The question is at which biaxial strain in the (001) plane the minimum direct gap of CdCuAgSiTe4 (I-4) equals 1.034 eV, to within 0.006 eV. It is answered by HSEsol calculations carried out in VASP. Structural relaxation was performed separately, with HSE06. Runs are available only at the following settings: -0.8, 0, +0.8 and +1.6 %.

The first run is made at 0 % and gives 1.067 eV. This is above the target. One run does not show in which direction to move, so a second run is made at +0.8 %. It gives 1.031 eV. The search is terminated: the tolerance is satisfied after two runs. Interpolation between the runs gives exactly 1.034 eV at about +0.733 %.